**Picking a crystal by its volume per atom from crystals with the wurtzite structure**

The question is which of 12 crystals with the wurtzite structure has a volume per atom of 9.7 Å³, to within 1.0 Å³. To answer it, we calculate the volume per atom candidate by candidate, using r2SCAN in VASP.

For every candidate, the mean atomic mass is known in advance:

```
candidate  mean atomic mass (u)
GaP                        50.3
GaSb                       95.7
CdSe                       95.7
SiC                        20.0
PbTe                      167.4
SnO                        67.4
PbS                       119.6
LiF                        13.0
PbSe                      143.1
AlAs                       51.0
CuO                        39.8
PbO                       111.6
```

We can use a trend seen in earlier results for crystals with the wurtzite structure. Those with a higher mean atomic mass mostly have a larger volume per atom, which tells us where to look.

We begin with PbSe, and the result is 36.0 Å³.

The value is above the target. We move to a lower mean atomic mass and pick SiC, with 20.0 u, which gives 10.3 Å³.

That is the crystal we wanted. The search ends here.